Goal: a density of 11.424 g/cm³ for YPtBi (half-Heusler), within 0.040 g/cm³, by varying the biaxial strain in the (111) plane. All runs use PBEsol in VASP. The available settings are -4.5, -3, -1.5 and 0 %. Runs at other settings are not possible.

At 0 %, the first calculation gives 11.140 g/cm³. The current value is too low. Since stretching a crystal usually lowers its density, the next run uses -3 %, which gives 11.526 g/cm³.

Since the results at -3 % and 0 % bracket the target, -1.5 % is tried next and gives 11.334 g/cm³. The target 11.424 g/cm³ lies between the results for the neighbouring settings -3 % and -1.5 %, but neither is within the tolerance. The closest is -1.5 %, with 11.334 g/cm³. A straight line between the two results reaches the target at about -2.2 %.